Calculations in SevenNet with SevenNet-0 are used here. They should find the share of Mg replaced by Ca at which MgTe2 (Pa-3) reaches a volume per atom of 31.3 Å³, within 0.3 Å³. Each run must use one of the listed settings. These are 0, 25, 50, 75 and 100 %.

At 75 %, the first run gives 34.6 Å³. Too high, then. With one run, the direction is not yet clear. We try 25 % next and get 31.4 Å³. The result matches 31.3 Å³ within the tolerance. We stop here.